Target mean nearest-neighbour distance for MgCu2SiO4 (P-3m1): search over the pressure

At which pressure does the mean nearest-neighbour distance of MgCu2SiO4 (P-3m1) reach 1.868 Å, within 0.002 Å? We answer this with PBE calculations in CP2K 2026.2. Runs are possible only at 0, 3, 6 and 9 GPa.

We start at 6 GPa. The result is 1.852 Å. The current result is too low. It is known that pressure usually brings the atoms closer together. This points to 3 GPa, which gives 1.862 Å. A straight line through the last two runs reaches the target at about 1.2 GPa. The nearest available setting is 0 GPa. It gives 1.873 Å. The target of 1.868 Å lies between the results for 0 GPa and 3 GPa, which are neighbouring settings. Neither result is within the tolerance. The closest is 0 GPa, with 1.873 Å. A straight line between the two results reaches the target at about 1.4 GPa.